Finding the biaxial strain in the (001) plane that gives GeBiSbTe4 (P2) the volume per atom we want

The question here is at which biaxial strain in the (001) plane the volume per atom of GeBiSbTe4 (P2) reaches 33.42 Å³, within 0.08 Å³. We'll answer it with SevenNet-l3i5 calculations in SevenNet. The runs are limited to -2.4, -1.2, 0, +1.2 and +2.4 %, with nothing in between.

Our first run is at 0 %, and it comes out at 33.95 Å³.

We know that stretching a crystal usually gives it more volume. With the current value too high, the sensible next step is -1.2 %, and that gives 33.58 Å³.

The last step went the right way but not far enough, so we go further, to -2.4 %. That gives 33.19 Å³.

No available setting hits the target. The results for -2.4 % and -1.2 %, which are next to each other, lie on either side of 33.42 Å³, but both fall outside the tolerance. The closest is -1.2 %, with 33.58 Å³. Linear interpolation between them gives about -1.7 %.